## Adjusting share of Br replaced by Cl to obtain a given density for BiBrO (P4/nmm)

I want to find the share of Br replaced by Cl at which BiBrO (P4/nmm) has a density of 8.06 g/cm³, within 0.02 g/cm³. For this, I run PBE+D3(BJ) calculations in VASP 6.6.1. The set of settings I can compute is fixed to 0, 25, 50, 75 and 100 %, and no other setting can be checked.

My first calculation is at 100 %, with a result of 7.73 g/cm³. I began at the extreme setting of the range. That result fell short of the target, which leaves only the settings on one side. With 50 % I get 7.87 g/cm³. The value moved toward the target without reaching it, so I continue to 0 %. It gives 8.05 g/cm³. With this the target is met, and I close the search after three runs.